**Volume per atom across crystals that contain platinum: a targeted search**

The question is which of 15 crystals that contain platinum reaches a volume per atom of 14.77 Å³ to within 0.50 Å³. Candidates are calculated one after another with PBE+U in VASP 6.6.1.

Below is the known mean atomic mass of every candidate.

| candidate | mean atomic mass (u) |
|---|---|
| CsFePtF5 (Imma) | 59.9 |
| Gd4PtPb (F-43m) | 171.9 |
| EuAl2In2Pt4 (P6_3/mmc) | 135.1 |
| Eu2In16Pd2Pt5 (Cmmm) | 133.2 |
| Sr6Cr5PtO18 (P3m1) | 42.3 |
| CaMn3Pt4O12 (Immm) | 58.9 |
| VFePt2O6 (C2/c) | 59.3 |
| Fe2Pd3PtO8 (P-1) | 53.9 |
| EuPt2C2 (Fddd) | 113.2 |
| Na6V2PtF18 (P1) | 28.8 |
| Gd2Pt2Ge (Fdd2) | 155.5 |
| CoPt3O4 (Cc) | 88.5 |
| Gd2NiPtO6 (P2_1/c) | 66.4 |
| Ba6V5PtO18 (P1) | 52.1 |
| Gd2Fe15Pt2B3 (R-3m) | 71.6 |

Earlier results for crystals that contain platinum show that those with a higher mean atomic mass mostly have a larger volume per atom. This guides the choice of candidates.

The search starts with CoPt3O4, which gives 12.15 Å³.

Below target. Next: EuPt2C2, higher mean atomic mass (113.2 u). Result: 15.13 Å³.

This crystal is therefore the one sought, and no further candidates are examined.